**Biaxial strain in the (001) plane needed for a given strain normal to the plane in TaNb3As2P2 (Cm)**

Calculations with PBEsol, run in GPAW, were used to find the biaxial strain in the (001) plane that brings the strain normal to the plane of TaNb3As2P2 (Cm) to 0.417 %, allowing a deviation of 0.090 %. For this question the available runs cover -1, -0.5, +0.5 and +1 % only.

A first calculation at -1 % returns 0.909 %.

Given that a crystal that is stretched in a plane usually gets thinner across it, a result that is too high calls for a move toward +0.5 %. The run there gives -0.419 %.

A straight line through the last two runs reaches the target at about -0.44 %. The nearest available setting is -0.5 %, which gives 0.464 %.

This result lies within the tolerance, and the search ends.